## Searching crystals that contain zirconium for a given effective hole mass

Which of 8 crystals that contain zirconium has an effective hole mass of 0.67 mₑ, within 0.04 mₑ? To answer this, the candidates are calculated one at a time with PBEsol in VASP.

For each candidate, the band gap is already known from earlier calculations. The following table gives these values.

| candidate | structure | band gap (eV) |
|---|---|---|
| Zr3TiPd4Sn4 | P-43m | 0.5 |
| ZrSnO3 | R3m | 2.7 |
| Zr2HfSiO8 | I-42m | 4.0 |
| ZrHfTi2O8 | I-4 | 3.2 |
| Zr4HfO10 | R-3m | 3.4 |
| Sr3ZrTiO7 | I4mm | 1.8 |
| ZrHfSn2O6 | Fm-3m | 1.7 |
| ZrHfPb2O6 | R3m | 3.0 |

For crystals that contain zirconium, a larger band gap mostly goes with a larger effective hole mass. The search uses this as a guide.

The search begins with Zr2HfSiO8, which gives 2.01 mₑ. Since this is too high, Sr3ZrTiO7 is chosen next. Its band gap, 1.8 eV, is smaller. It gives 1.40 mₑ. The value is too high. So the search moves to a smaller band gap. The next candidate is Zr3TiPd4Sn4 (0.5 eV), which gives 0.67 mₑ. This crystal fits. Three runs were made in all.